Finding the share of Se replaced by S that gives PtSnSe4 (single layer) a chosen lattice parameter b

Our question is at what share of Se replaced by S the lattice parameter b of PtSnSe4 (single layer) reaches 6.427 Å, allowing a tolerance of 0.010 Å. To answer it, we run calculations with MACE-MPA-0 in MACE 0.3.16. Only 0, 25, 50, 75 and 100 % are available as settings for the runs, and any answer must be chosen from among them.

A first run at 75 % gives us 6.351 Å. So far the result is too low. With only one point we do not know which way the setting should move, so a second run at 50 % follows, giving 6.425 Å. The result lies within the tolerance, which means the search is finished. Reaching 6.427 Å took two runs.